I searched 8 crystals of space group P6/mmm for a density of 5.956 g/cm³, with a tolerance of 0.400 g/cm³, calculating one candidate at a time with PBEsol in GPAW.

The table below gives the known mean atomic mass of each candidate.

```
candidate	mean atomic mass (u)
NaAu5	168.0
RbAu5	178.4
CoSi	43.5
BaTiGa4	77.3
Y3ScB8	33.2
KAs4BrO6	42.9
Sc2Ta2Al3	76.1
LaRu3Pb2	142.8
```

Among crystals of space group P6/mmm, a higher mean atomic mass has mostly gone with a higher density in earlier results. I relied on that when picking candidates.

For RbAu5, my first candidate, the density is 13.706 g/cm³. This is too high, so a crystal with a lower mean atomic mass is next: Sc2Ta2Al3, with 76.1 u. It gives 7.094 g/cm³. Fitting a straight line to the last two results, the target should be at a mean atomic mass of roughly 58.5 u. The closest remaining candidate is CoSi (43.5 u), which gives 5.873 g/cm³. This is the one, and the search ends here.